The search is for one of 14 crystals of two elements with an effective hole mass of 0.766 mₑ, give or take 0.050 mₑ. Each candidate is calculated in turn with GLLB-SC in GPAW. The structures themselves were not relaxed in these calculations. That step had been done earlier with PBEsol.

The band gap of every candidate is known from previous calculations. Here they are:

| candidate | structure | band gap (eV) |
|---|---|---|
| CaBr2 | Pnnm | 8.240 |
| Si3N4 | P6_3/m | 7.153 |
| SrSe | rock salt | 4.290 |
| Li3Sb | Fm-3m | 1.658 |
| CO2 | I-42d | 11.833 |
| ZnTe | P6_3mc | 2.115 |
| Li3P | P6/mmm | 2.430 |
| Cs2S3 | Cmc2_1 | 2.926 |
| HfO2 | Pca2_1 | 7.511 |
| ZrS2 | P4_2/nmc | 1.761 |
| CdSe | wurtzite | 1.520 |
| SiTe2 | I-42d | 1.561 |
| CdS | P6_3mc | 2.395 |
| SrS | rock salt | 4.865 |

Among crystals of two elements, a larger band gap has mostly gone together with a larger effective hole mass in earlier results. That helps decide which candidate to try.

Our first calculation, for Li3Sb, gives 0.313 mₑ. The result is below the target, so we turn to a crystal with a larger band gap, namely Cs2S3 (2.926 eV), which gives 4.436 mₑ. A linear estimate from the last two results points to a band gap near 1.797 eV. Of those still untested, ZrS2 is closest at 1.761 eV, and it comes out at 0.603 mₑ. Since the value falls short, we look for a larger band gap and choose ZnTe, with 2.115 eV. Its result is 0.236 mₑ. ZnTe breaks the rule of thumb. Its result lies further from the target, which shows that the band gap alone does not decide the outcome. Since the value falls short, we look for a larger band gap and choose Li3P, with 2.430 eV. Its result is 0.765 mₑ. With this result, the search is over: this is the crystal we wanted, found after five runs.